Among 11 crystals of space group I-4m2, one with a minimum optical phonon frequency of 28.24 cm⁻¹ is sought. The tolerance is 2.00 cm⁻¹. Calculations run one by one with SIESTA 5.4.2 and LDA.

Each candidate has a mean nearest-neighbour distance from earlier calculations. These values are collected in the table.

| candidate | mean nearest-neighbour distance (Å) |
|---|---|
| MgScS2I | 2.53 |
| Cd3Te2Se | 2.71 |
| AlIn2SbAs2 | 2.59 |
| BaNiAgP2 | 2.58 |
| AlGa2SbAs2 | 2.49 |
| Al3As2P | 2.41 |
| ZnCd2Te3 | 2.69 |
| AlGa2As3 | 2.44 |
| In3SbAs2 | 2.67 |
| YSc2InN4 | 2.22 |
| MgZn2SeS2 | 2.35 |

The choice of candidate follows a rule for crystals of space group I-4m2. In earlier results, a larger mean nearest-neighbour distance mostly came with a lower minimum optical phonon frequency.

The calculation for In3SbAs2 comes first. Its minimum optical phonon frequency is 41.59 cm⁻¹. The target is lower. Hence Cd3Te2Se is tried, whose mean nearest-neighbour distance is larger at 2.71 Å. Its value is 18.41 cm⁻¹. The last two results, joined by a straight line, suggest a mean nearest-neighbour distance of about 2.69 Å. Among those left, ZnCd2Te3 (2.69 Å) is closest, and it gives 29.44 cm⁻¹. This crystal is the one that was looked for.